Which biaxial strain in the (10-10) plane gives GaCuO2 (R-3m) the wanted volume per atom

Finding the biaxial strain in the (10-10) plane at which the volume per atom of GaCuO2 (R-3m) is 10.956 Å³, within 0.010 Å³, took several r2SCAN calculations in the unnamed code, which I describe below. The settings open to us are -0.5, 0, +0.5 and +1 %, and no other values can be run.

To begin with I tried 0 %, which gave 10.887 Å³. The value so far was too low, and since stretching a crystal usually gives it more volume, the next setting had to lie on the side that corrects this. I chose +0.5 %, which gave 10.954 Å³. Since this lies within the tolerance, the search was complete after two runs.